The goal is a density of 4.94 g/cm³ for Li2TaNbO6 (I4mm), within 0.01 g/cm³. We vary the biaxial strain in the (001) plane and calculate each setting with PET-OMat-S+D3(BJ) in UPET. Only -0.75, 0, +0.75 and +1.5 % are available as settings for the runs.

Our first run uses −0.75 % and returns 5.07 g/cm³. The current value is too high. Physics tells us that stretching a crystal usually lowers its density. On that basis we pick 0 % next and get 5.03 g/cm³. A straight line through the last two runs reaches the target at about +1.69 %. The nearest available setting is +1.5 %, which gives 4.95 g/cm³. The result falls within the tolerance, and we stop after three runs.